The target is a lattice parameter c of 5.643 Å for AuSn (NiAs type), with a tolerance of 0.002 Å. We vary the pressure and compute each setting with PBE in ABINIT. Runs are possible only at 0, 0.5, 1, 1.5 and 2 GPa, and the search therefore stays within this set.

At 0 GPa, the first calculation yields 5.663 Å. So far the value is too high. We know that pressure usually shortens the lattice parameters. The next run therefore uses 0.5 GPa and returns 5.653 Å.

The last two runs define a line that meets the target at roughly 1.00 GPa. We take the nearest setting, 1 GPa, and get 5.643 Å. The value falls within the tolerance. We stop the search.